This section finds the strain along [11-20] under uniaxial stress that gives GaInO3 (R3c) a volume per atom of 11.08 Å³, within 0.01 Å³. All runs used PBEsol as implemented in ABINIT 10.8.3. Only -0.8, 0, +0.8 and +1.6 % are available as settings for the runs.

We started at +1.6 %. This gives 11.11 Å³. The current result is too high. Because stretching a crystal usually gives it more volume, the search moved to 0 %, which gave 11.04 Å³. The linear estimate is +0.91 %. The nearest setting we can use is +0.8 %. It gives 11.08 Å³. The search stops here, since the result matches 11.08 Å³ within the tolerance.